# A target minimum direct gap among crystals of space group P3m1

Among 9 crystals of space group P3m1, one with a minimum direct gap of 5.09 eV is sought, within 0.20 eV. The minimum direct gap comes from vdW-DF runs in SIESTA 5.4.2, one candidate after the other.

Below is the volume per atom for each candidate, as found in earlier calculations.

```
candidate  volume per atom (Å³)
MgZrSeC                    23.4
AlBN2                       8.5
ZnCdSeS                    25.8
MgCdS2                     25.4
MgCdTe2                    36.5
MgCdSe2                    29.3
CsRbGeF6                   18.4
GaInP2                     25.1
RbNaGeF6                   16.4
```

In earlier results for crystals of space group P3m1, volume per atom and minimum direct gap mostly move in opposite directions. A candidate with a larger volume per atom is therefore expected to have a smaller minimum direct gap.

For MgCdSe2, the first candidate, the minimum direct gap comes out as 1.36 eV. Below the target. RbNaGeF6 has a smaller volume per atom, 16.4 Å³, and gives 5.14 eV. That matches 5.09 eV within the tolerance. The search stops after two runs.